### Adjusting strain along [001] under uniaxial stress to reach a target mean nearest-neighbour distance in NbP (I4_1md)

Target for this search: a mean nearest-neighbour distance of 2.5468 Å for NbP (I4_1md), within 0.0002 Å, set by choosing the strain along [001] under uniaxial stress. The runs are done with PBE in GPAW. Runs are possible only at the following settings: -1.5, 0, +1.5 and +3 %.

A first run at 0 % comes out at 2.5416 Å. At present the value is too low. Physics tells us that stretching a crystal usually moves its atoms apart, so +3 % comes next. Its result is 2.5473 Å.

With the target between the values at 0 % and +3 %, a run at +1.5 % follows, giving 2.5467 Å. That is close enough to 2.5468 Å, and the search stops after three runs.